The question is which share of Bi replaced by Sn brings the distance to the site's neighbours of PdBi2 (C2/m) to 2.8568 Å, within 0.0003 Å. It is answered by SevenNet-l3i5 calculations carried out with SevenNet. Runs are available at 0, 4.17, 6.25 and 12.5 % and at no intermediate or further settings.

The first calculation is done at 6.25 % and gives 2.8560 Å. The result is too low. A second run at 0 % is needed to see the direction of the change and gives 2.9089 Å.

The target falls between the values at 0 % and 6.25 %. The intermediate setting 4.17 % gives 2.8573 Å. The results for the neighbouring settings 4.17 % and 6.25 % enclose 2.8568 Å, but both miss it by more than the tolerance. The search therefore finds no suitable setting. The closest value is 2.8573 Å for 4.17 %, and a straight line between the two results gives about 5.0 %.